The aim is to find, among 10 crystals of space group P4/mmm, a crystal whose mean nearest-neighbour distance is 2.63 Å to within 0.04 Å. Candidates are calculated one after another using PBE+D3 in CP2K 2026.2.

For all candidates, the mean atomic mass is available in advance, as follows.

\begin{tabular}{lr}
\hline
candidate & mean atomic mass (u) \\
\hline
Cs2BaPbCl6 & 82.30 \\
CaMgF4 & 23.40 \\
Cs2BaPbBr6 & 108.98 \\
Cs2BaPbI6 & 137.18 \\
Li4In2SbAs & 56.76 \\
Na3HI2 & 53.96 \\
SrLi4Se2I2 & 58.57 \\
InAs & 94.87 \\
La6ZnGeC2 & 99.55 \\
Ba2CuHgO4 & 75.35 \\
\hline
\end{tabular}

In earlier results for crystals of space group P4/mmm, the mean atomic mass and the mean nearest-neighbour distance mostly rise together, so that a higher mean atomic mass tends to accompany a larger mean nearest-neighbour distance. This informs the choice of candidate.

Calculation begins with Cs2BaPbCl6, which gives 3.13 Å. Being too high, the last result points to a lower mean atomic mass. Li4In2SbAs, with 56.76 u, is calculated next and gives 2.85 Å. Drawing a straight line through the last two points gives a mean atomic mass of approximately 36.69 u. Among the candidates not yet calculated, CaMgF4 (23.40 u) is nearest, and it gives 2.25 Å. On a linear estimate from the last two results, a mean atomic mass of roughly 44.53 u is required. The nearest remaining candidate is Na3HI2, at 53.96 u, which yields 2.75 Å. Result: no crystal found. Judging by the results so far and the rule that guided the search, the mean atomic mass of the sought crystal is expected to lie between 23.40 u and 53.96 u. No untried candidate lies in this interval. The closest result was 2.75 Å, for Na3HI2.